## Minimum direct gap of crystals of four elements: selection of a candidate

The question is which of 10 crystals of four elements has a minimum direct gap within 0.100 eV of 0.693 eV. PBE calculations in CP2K 2026.2 are done for one candidate at a time.

For each candidate, the formation energy is already known from earlier calculations and is shown in the table.

| candidate | formation energy (eV/atom) |
|---|---|
| Sr3HfTi2O9 (P4/mmm) | -3.233 |
| Ca2HfSnO6 (Fm-3m) | -2.649 |
| Cs2ScAgCl6 (Fm-3m) | -1.880 |
| Zr2HfTiS8 (I-42m) | -1.314 |
| LaTiTaO6 (P312) | -3.202 |
| MgCd4TeS4 (I-4m2) | -0.776 |
| BaSr2Zr3O9 (P4/mmm) | -3.273 |
| HfSiGe2O8 (Pmmm) | -2.150 |
| BaTiTe2H2 (Pmm2) | -0.645 |
| Cs2Sn4Br5Cl5 (Cm) | -1.265 |

Earlier results for crystals of four elements show that those with a higher formation energy mostly have a smaller minimum direct gap. This was used to guide the choice.

The first calculation is for BaTiTe2H2 and gives 0.269 eV. Because the result is too low, MgCd4TeS4 is calculated next, as its formation energy of -0.776 eV/atom is lower. It gives 0.631 eV. Since the result agrees with 0.693 eV, this crystal is the one that was looked for.